## Finding the pressure that gives Na2PtO6 (R-3) a chosen band gap

Target: a band gap of 1.23 eV for Na2PtO6 (R-3), within 0.01 eV. The setting to vary is the pressure. All runs use PBE in GPAW. Only 0, 1.5, 3 and 6 GPa can be used. Other settings are not available for runs.

A first calculation at 0 GPa gives 0.95 eV. No setting lies past the one used first. That first value was too low. The search can therefore move in one direction only. It moves to 1.5 GPa, which gives 1.03 eV. A straight line through the last two runs reaches the target at about 5.2 GPa. The nearest available setting is 6 GPa. It gives 1.23 eV. That is close enough to 1.23 eV. No further runs are needed.